We want to know the pressure at which ZrTi2Si2Ge (Cmmm) has a lattice parameter b of 4.21 Å, to within 0.01 Å. The runs below were done with PBEsol in GPAW 26.7.0. Keep in mind that runs exist for 0, 5, 10 and 15 GPa only.

A first calculation at 5 GPa yields 4.36 Å. At this point the result is too high. It is known that pressure usually shortens the lattice parameters. The search therefore continues with 15 GPa, and the value becomes 4.21 Å. With 4.21 Å at 15 GPa, the target of 4.21 Å is met, after two runs.